Calculations with PBEsol, run in VASP, are used here to find the strain along [0001] under uniaxial stress that brings the birefringence of YCuO2 (R-3m) to -0.1328 within 0.0006. Runs are possible at -0.5, 0, +0.5 and +1 %, and at no other settings.

The first run, at 0 %, gives -0.1375. That is too low, and one run does not show which way to go, so a second run is made at -0.5 %. It gives -0.1397. The last two points, joined by a straight line, suggest about +1.07 %. Taking the nearest setting, +1 %, the result is -0.1285. A straight line through the last two runs reaches the target at about +0.42 %. The nearest available setting is +0.5 %, which gives -0.1330. With that, the target of -0.1328 is met within the tolerance after four runs.